## Search among crystals of space group P-6m2 that contain iridium for a given maximum zone-centre phonon frequency without LO shift

This search looks for a maximum zone-centre phonon frequency without LO shift of 264 cm⁻¹, within 2 cm⁻¹, among 11 crystals of space group P-6m2 that contain iridium. Each candidate is calculated in turn, using PET-OMat-S in UPET 0.3.1.

Known mean atomic mass of each candidate:

```
candidate   mean atomic mass (u)
Al5Co3Ir2                   69.6
PdIr4Si                    150.6
NiIrRu2                    113.3
Mn6PtIr                     89.6
Co6NiIr                     75.6
Ir9Mo                      182.6
Co2NiIr                     92.2
VIr6Re                     173.8
VCo2Ir2Ge                  104.3
Pd2Ir2SiGe                 116.3
NiIr5                      170.0
```

Among crystals of space group P-6m2 that contain iridium, a higher mean atomic mass mostly goes with a lower maximum zone-centre phonon frequency without LO shift. Earlier results show this, and the search uses it. First candidate: NiIr5. Result: 244 cm⁻¹. This falls short. The next candidate, Pd2Ir2SiGe, has a lower mean atomic mass of 116.3 u. Its result is 280 cm⁻¹. A straight line through the last two results puts the target at a mean atomic mass of about 140.2 u. Among those left, PdIr4Si comes nearest (150.6 u). It gives 264 cm⁻¹. Result: PdIr4Si, with 264 cm⁻¹. This meets the target of 264 cm⁻¹.